One at a time, 11 crystals of space group Pmn2_1 are calculated with PET-MAD-S 1.6 in UPET until one gives a bulk modulus of 231.2 GPa within 3.0 GPa. From earlier calculations, the volume per atom of every candidate is already known and is given in the following table.

| candidate | volume per atom (Å³) |
|---|---|
| HgCdSe2 | 29.33 |
| PdPtGe2 | 16.28 |
| TiWO4 | 10.78 |
| ZrTiSn2 | 21.78 |
| CuAgPdSn | 16.21 |
| Pd2GeSn | 17.81 |
| Sr2LiInSb2 | 30.93 |
| Pd2SiSn | 17.09 |
| IrSbS | 19.50 |
| Li3BiO4 | 11.91 |
| Ag3Au3Sn2 | 19.18 |

The choice of candidates relies on a trend from earlier results for crystals of space group Pmn2_1: a larger volume per atom mostly goes with a lower bulk modulus.

1. The first candidate, CuAgPdSn, gives a bulk modulus of 106.5 GPa.
2. A smaller volume per atom is needed, and TiWO4 (10.78 Å³) is calculated next, returning 230.9 GPa.

This crystal is the one sought, and the search ends after two runs.